The aim is to find the share of O replaced by S that brings the volume per atom of MgO (rock salt) to 17.221 Å³, within 0.400 Å³. We answer this with PBEsol in VASP. The available settings are limited to 0, 25, 50 and 100 %.

We start at 50 % and obtain 13.757 Å³. This is too low, and a single run does not show which way to go, so we add a run at 0 %. It gives 9.325 Å³. A linear estimate from the last two runs places the target near 89 %. We run the closest available setting, 100 %, and obtain 17.351 Å³. The result meets the target of 17.221 Å³ within the tolerance, so the search stops after three runs.